Here the target is a density of 8.45 g/cm³ for MnFe (P4/nmm), within 0.01 g/cm³, and the quantity we vary is the biaxial strain in the (001) plane. Calculations are done with PBEsol in GPAW 26.7.0. Keep in mind that calculations are available only at -1.5, 0, +0.75 and +1.5 %, so the answer has to be one of these settings.

We start at 0 % and obtain 8.49 g/cm³. So far the result is too high. Recall that stretching a crystal usually lowers its density. Following that, we try +1.5 % next and obtain 8.40 g/cm³. Drawing a straight line through the last two results, we expect the target at about +0.67 %. The nearest setting we can use is +0.75 %, and it gives 8.45 g/cm³. The result lies within the tolerance, and we are done.

To close, the table shows all runs in the order in which they were made.

| strain (%) | density (g/cm³) |
|---|---|
| 0 | 8.49 |
| 1.5 | 8.40 |
| 0.75 | 8.45 |